We have 14 crystals of space group F-43m and want one with a formation energy of −1.07 eV/atom, give or take 0.10 eV/atom. The formation energy is calculated with SevenNet-0, using SevenNet 0.13.0, for one crystal at a time. The table below lists the mean atomic mass of each candidate, which is already known.

\begin{tabular}{lr}
\hline
candidate & mean atomic mass (u) \\
\hline
MgCu4Sn & 66.20 \\
Au4PbBi & 200.68 \\
Li2GaPt & 69.67 \\
MgZnGa4N4F4 & 35.76 \\
MgAl2N2F2 & 20.61 \\
MgZnIn4N4F4 & 48.64 \\
TiNbRhMo & 84.91 \\
FePd2Pt & 115.94 \\
CaMgRh4O8 & 43.14 \\
HfRuSnPbO6 & 70.15 \\
MgSc4ZnO8 & 28.39 \\
MgZnIn4O8 & 48.35 \\
BaSrZrSnO6 & 53.09 \\
TiCu2Ag & 70.71 \\
\hline
\end{tabular}

Earlier results for crystals of space group F-43m suggest a trend: a higher mean atomic mass usually comes with a higher formation energy. The choice of candidates follows this trend. We start with TiCu2Ag. Its formation energy is 0.05 eV/atom. That is too high, so we turn to a crystal with a lower mean atomic mass: MgAl2N2F2, with 20.61 u. It gives −1.73 eV/atom. From the last two results, a straight line suggests a mean atomic mass of roughly 39.19 u. Among the candidates still open, MgZnGa4N4F4 is closest with 35.76 u. It gives −1.06 eV/atom. This result agrees with −1.07 eV/atom within the tolerance, and the search ends with this crystal after three runs.